The target is a lattice parameter a of 3.2455 Å for Hf4NbC3N2 (Imm2), to within 0.0020 Å. The setting varied is share of Hf replaced by Zr, and each run uses PBEsol in VASP 6.6.1. The data cover the settings 0, 25, 50, 75 and 100 % and no others.

The search begins at 100 %, with a result of 3.2510 Å. Too high a value at the very first setting, which lies at one end of the range, leaves settings on one side only. Of these, 50 % is tried next and gives 3.2329 Å. A straight line through the last two runs reaches the target at about 85 %. The nearest available setting is 75 %, which gives 3.2446 Å. That result meets the target of 3.2455 Å within the tolerance, so no further runs are needed.